Selection of a crystal with a chosen band gap from crystals of space group Amm2

Which of 11 crystals of space group Amm2 has a band gap of 0.581 eV, within 0.100 eV? The band gap is calculated with PBE in the unnamed plane-wave code, one candidate at a time. Earlier calculations provide the following mean nearest-neighbour distance for the candidates.

```
candidate    mean nearest-neighbour distance (Å)
GaInAs2                                     2.54
Zr2HfGeO8                                   1.97
TiTaAl4                                     2.73
Sr4In2PN                                    2.86
CsLuTi2O6                                   1.99
BaTiO3                                      2.06
LaNiC2                                      1.88
NbSb2AsO10                                  1.84
Au4SnPbP4                                   2.41
Ba3CaZn2N4                                  2.12
Ga4In4As3P5                                 2.47
```

Previous results for crystals of space group Amm2 relate the two properties. Those with a larger mean nearest-neighbour distance mostly have a smaller band gap, and this directs the choice.

The search starts with TiTaAl4, which gives 0.000 eV.

A value below the target calls for a smaller mean nearest-neighbour distance. The choice is GaInAs2, whose mean nearest-neighbour distance is 2.54 Å, and its result is 0.000 eV.

This is too low, so a crystal with a smaller mean nearest-neighbour distance is next: Au4SnPbP4, with 2.41 Å. It gives 0.000 eV.

The result falls short of the target. The next candidate should have a smaller mean nearest-neighbour distance, and Ba3CaZn2N4, at 2.12 Å, is chosen. It yields 0.545 eV.

This crystal is the one sought, and the search ends.